This search looks among 8 crystals of three elements for one with a band gap of 1.2 eV, within 0.1 eV. Candidates are calculated one by one with PBE+U in the unnamed code. Relaxation of the structures was done earlier, with PBE. All candidates have a known mean atomic mass. The table gives these values.

\begin{tabular}{lr}
\hline
candidate & mean atomic mass (u) \\
\hline
LiErSe2 (R-3m) & 83 \\
Be3CuO4 (Amm2) & 19 \\
MgBe3O4 (Amm2) & 14 \\
Be3CdO4 (Amm2) & 25 \\
Be3CoO4 (Amm2) & 19 \\
HfGeO4 (Cmmm) & 53 \\
Be3HgO4 (Amm2) & 36 \\
TiGeO4 (Cmmm) & 31 \\
\hline
\end{tabular}

Earlier results for crystals of three elements show a trend. Those with a higher mean atomic mass mostly have a smaller band gap. We use this to guide the choice. The first candidate is TiGeO4. Its band gap comes out at 1.5 eV. Since the value is too high, we move to a higher mean atomic mass. The candidate is Be3HgO4 (36 u), which gives 1.2 eV. The value fits the target within the tolerance. The search ends after two runs.